This section searches 11 crystals that contain caesium for an effective hole mass of 0.63 mₑ, within 0.10 mₑ. Each candidate is calculated in turn with r2SCAN in GPAW 26.7.0.

The band gap of each candidate is known from earlier calculations. The table lists these values.

| candidate | band gap (eV) |
|---|---|
| CsPbIBr2 (P4/mmm) | 1.7 |
| CsKTiAg2Te4 (Pma2) | 1.1 |
| Cs3IBr2 (P-6m2) | 4.3 |
| Cs2SnPbCl6 (Fm-3m) | 1.6 |
| Cs3SbAsI9 (P3m1) | 1.6 |
| Cs3AuS (P6_3/mmc) | 2.0 |
| CsCa4AsO3 (P-6m2) | 1.8 |
| CsNa2As (Heusler) | 1.2 |
| CsKAl2F8 (P-4m2) | 7.5 |
| Cs2SnPbBr6 (Fm-3m) | 1.3 |
| CsGeCl3 (cubic perovskite) | 0.9 |

The choice of candidates is guided by earlier results. For crystals that contain caesium, those with a larger band gap mostly have a larger effective hole mass.

Cs2SnPbBr6 is calculated first. It gives 0.11 mₑ.

This result is too low. A crystal with a larger band gap is therefore next. This is Cs3AuS, with a band gap of 2.0 eV. It gives 3.59 mₑ.

This is above the target. The next crystal is Cs2SnPbCl6, whose band gap of 1.6 eV is smaller. It gives 0.15 mₑ.

The last two results define a straight line. It reaches the target at a band gap of about 1.7 eV. CsPbIBr2 is nearest among those left, at 1.7 eV, and it gives 0.16 mₑ.

The value is below the target. The next candidate should have a larger band gap. CsCa4AsO3 has 1.8 eV, and it gives 2.15 mₑ.

The search ends without a match. The results so far place the wanted band gap between 1.7 eV and 1.8 eV. None of the untried candidates has a band gap in that range. The closest result is that of CsPbIBr2, at 0.16 mₑ. The search used five runs in total.